Search among 13 films with (001) faces that contain oxygen for an electron affinity of 2.9 eV (tolerance 0.1 eV). Each candidate run separately, PBE0@PBE in GPAW. Before the runs, all structures had been relaxed with PBE. Band gap for each candidate, from earlier calculations:

```
candidate      crystal structure                    film  band gap (eV)
Mg3Zn2O5(001)               Immm                  22.7 Å            3.6
KIO4(001)                 I4_1/a                   6.5 Å            5.5
LaNbO4(001)               I4_1/a                   8.8 Å            6.7
MgHf2O5(001)                Cmcm                  15.7 Å            5.9
GeO2(001)                   Pbcn                   4.8 Å            5.5
NaLuO2(001)             I4_1/amd                   7.5 Å            5.1
Ge3SO5(001)                    –  11 Å, S at the surface            3.5
ZnP2O6(001)                 C2/c                   9.5 Å            5.2
KClO4(001)                  Pnma                  11.2 Å            8.2
ZrGeO4(001)               I4_1/a                   8.0 Å            6.3
Li2CO3(001)                 C2/c                  11.5 Å            7.5
SiGeO4(001)                 P2_1                  14.3 Å            5.3
HfSnO4(001)               P2_1/c                   8.1 Å            4.6
```

Earlier results for films with (001) faces that contain oxygen show that a larger band gap mostly goes with a smaller electron affinity. This guides the choice of candidates here. Run 1, Li2CO3(001): electron affinity 0.4 eV. Below target, so smaller band gap next: SiGeO4(001), band gap 5.3 eV, gives 4.7 eV. Linear estimate: band gap about 6.2 eV. Closest remaining candidate ZrGeO4(001) (6.3 eV): 2.9 eV. That meets the target of 2.9 eV, so this crystal is the one looked for. Stopped after three runs.